### Adjusting thickness of a film with (100) faces to reach a specified electron affinity in TaVO5 (Pmn2_1)

For TaVO5 (Pmn2_1), the thickness of a film with (100) faces is varied until the electron affinity comes to 4.80 eV, within 0.01 eV. The calculations use PBE in the unnamed plane-wave code. Calculations are limited to 3.8, 5.6, 7.5 and 9.4 Å.

At 3.8 Å, the result is 4.72 eV. Too low at the extreme setting, so the next run moves inward. At 5.6 Å the result is 4.81 eV. This is within the tolerance, and the search ends after two runs.